The aim is to find, among 9 crystals of space group Pmmm that contain cobalt, one with a Fermi velocity of 2.5 ×10⁵ m/s (tolerance 0.1 ×10⁵ m/s). Each candidate is calculated in turn with PBE in Quantum ESPRESSO. The table lists the volume per atom of each candidate, taken from earlier calculations.

| candidate | volume per atom (Å³) |
|---|---|
| CoCu3 | 11.7 |
| CoAgW2 | 14.9 |
| CoNiPtRu | 13.0 |
| MnFe2Co | 11.4 |
| NbCoRuMo | 14.4 |
| TaCoRuMo | 14.5 |
| TiAlCoNi | 12.6 |
| CoRuWMo | 14.0 |
| TiAlCoIr | 13.6 |

Among crystals of space group Pmmm that contain cobalt, a larger volume per atom has mostly gone with a higher Fermi velocity in earlier results. The choice follows this. Starting with CoCu3, the Fermi velocity comes out as 2.9 ×10⁵ m/s. Since the value is too high, we pick MnFe2Co with its smaller volume per atom (11.4 Å³) and obtain 2.5 ×10⁵ m/s. That is within tolerance. This crystal is the one looked for, and the search ends.